Locating the biaxial strain in the (010) plane at which AlInSbP (Pmm2) attains a given minimum direct gap

We sought the biaxial strain in the (010) plane at which the minimum direct gap of AlInSbP (Pmm2) reaches 0.52 eV to within 0.01 eV, using r2SCAN calculations in GPAW. Runs are available at -1.5, -0.75, 0, +0.75 and +1.5 % and at no other settings.

The first run was performed at 0 % and gave 0.66 eV. The result lies above the target. To establish the trend, a second point was calculated at -1.5 %, giving 0.52 eV. With this value inside the tolerance, the search was concluded.